Biaxial strain in the (0001) plane needed for a given lattice thermal conductivity at 300 K of MgCO3 (R-3c)

For MgCO3 (R-3c), the biaxial strain in the (0001) plane is adjusted until the lattice thermal conductivity at 300 K comes to 15.0 W/(m K), within 0.1 W/(m K). The lattice thermal conductivity at 300 K is calculated with PBEsol in VASP 6.6.1. Runs are available only at -1, -0.5, 0, +0.5 and +1 %.

Starting at 0 %, the calculation gives 16.0 W/(m K).

This is too high. One run does not show which way to go, so a second run is made at +1 %. It gives 15.0 W/(m K). No further runs are needed. The tolerance is met.